# HfRu (CsCl type): finding the thickness of a film with (110) faces that gives the wanted work function

The task: find the thickness of a film with (110) faces at which HfRu (CsCl type) has a work function of 4.198 eV, within 0.008 eV. We use vdW-DF-cx in SIESTA for each run. Only a fixed set of settings can be run: 6.8, 9.1, 11.3 and 13.6 Å.

First run: at 9.1 Å, we get 4.128 eV. This is below the target. One point alone shows no direction, so we add a run at 6.8 Å. It gives 4.197 eV. This is close enough to the target of 4.198 eV, and we stop after two runs.